This search goes through 9 crystals that contain tin, one at a time, until one shows a Fermi velocity of 12.886 ×10⁵ m/s within 0.300 ×10⁵ m/s. Method: revTPSS in VASP 6.6.1. Relaxation was done separately, with r2SCAN, ahead of these calculations.

Known mean atomic mass of each candidate:

| candidate | structure | mean atomic mass (u) |
|---|---|---|
| CuAgAuSn | P3m1 | 121.8 |
| CuPd2Sn | Heusler | 98.8 |
| SiSn | rock salt | 73.4 |
| SiSn | I-4m2 | 73.4 |
| Li2AuSn | F-43m | 82.4 |
| SiSn | CsCl type | 73.4 |
| CuRu2Sn | Heusler | 96.1 |
| CuRh2Sn | Heusler | 97.0 |
| CuAu2Sn | Heusler | 144.0 |

In crystals that contain tin, mean atomic mass is a useful guide, since earlier results mostly pair a higher mean atomic mass with a lower Fermi velocity. The search begins with CuAgAuSn, whose Fermi velocity is 9.226 ×10⁵ m/s. That is below the target, so the next candidate should have a lower mean atomic mass: CuRu2Sn, whose mean atomic mass is 96.1 u. It gives 3.452 ×10⁵ m/s. Against the rule of thumb, CuRu2Sn moved the result away from the target. So the mean atomic mass is not the only factor. Searching on. Since the value is too low, SiSn (rock salt) is tried next for its lower mean atomic mass of 73.4 u. It gives 12.946 ×10⁵ m/s. Close enough to 12.886 ×10⁵ m/s, so this crystal is the one looked for.